Calculations with LDA in Quantum ESPRESSO 7.5 are used to find a suitable number of layers for HfS2 (CdI2 type). The target is an ionisation energy of 6.505 eV. The tolerance is 0.003 eV. The crystal structures were relaxed beforehand with PBE+D3(BJ). The available settings are limited to 1, 2, 3 and 5 layers.

A first calculation is made at 3 layers. It returns 6.497 eV. The target is higher than this result. A second point is needed to find the direction. At 1 layer, the value is 6.528 eV. The results at 1 layer and 3 layers bracket the target. The next run therefore uses 2 layers, which lies between them. It gives 6.505 eV. This value lies within the tolerance. The search is complete after three runs.